Which of 13 crystals that contain germanium has a density of 8.4 g/cm³, within 0.3 g/cm³? We calculate the density one candidate at a time with PBEsol in VASP.

The mean atomic masses of all candidates are available beforehand and listed here:

| candidate | mean atomic mass (u) |
|---|---|
| LaGe2 (I4/mmm) | 95 |
| Cu3Ge (Cu3Au type) | 66 |
| PtGe (P-3m1) | 134 |
| NiPd2SiGe2 (P-4m2) | 74 |
| Si7Ge3Pb2 (Cm) | 69 |
| Pt2SiGe (P2_1/m) | 123 |
| LiAlGe (half-Heusler) | 36 |
| Ge4SnC (Cm) | 70 |
| Si2Ge2SnC (I-4m2) | 55 |
| Si4GeSn2C5 (Cm) | 40 |
| Hf2WGeO8 (P2) | 62 |
| SiGeO4 (P1) | 27 |
| Ba2GePbF12 (C2/m) | 49 |

The choice is guided by earlier results for crystals that contain germanium, where a higher mean atomic mass mostly went along with a higher density.

Candidate one: Ba2GePbF12. Result: 5.5 g/cm³. Because the result is too low, NiPd2SiGe2 is calculated next. Its mean atomic mass of 74 u is higher, and it yields 8.5 g/cm³. With 8.5 g/cm³, NiPd2SiGe2 is close enough to 8.4 g/cm³, and the search ends after two runs.